Search over pressure for a target band gap in WO3 (ReO3 type)

This section determines the pressure at which WO3 (ReO3 type) has a band gap of 0.786 eV, within 0.005 eV, using MS-B86bl in VASP. For this search, the permitted settings are 0, 5, 10 and 20 GPa and no others.

The search begins at 0 GPa, which gives 0.691 eV. A value that is too low, from a first run at an extreme setting, leaves settings on one side only. Next in line was 10 GPa, which gave 0.741 eV. From a linear estimate through the last two runs, the target lies at about 19.0 GPa. The closest setting, 20 GPa, gives 0.783 eV. Since the result falls within the tolerance of the target, the search ends.